For TiTaSi4 (P2_1/m), the biaxial strain in the (001) plane is sought at which the strain normal to the plane equals 0.40 % within a tolerance of 0.07 %. The calculations are done with LDA in VASP 6.6.1. Calculations can be carried out only at the following settings: -1, -0.5, +0.5 and +1 %.

The search begins at -1 %, where the result is 0.77 %.

The result so far is too high, and since a crystal that is stretched in a plane usually gets thinner across it, the setting -0.5 % is the appropriate next step. It gives 0.38 %.

This is within the tolerance, and the search ends here.

By interpolation between the runs, a value of exactly 0.40 % corresponds to about -0.526 %.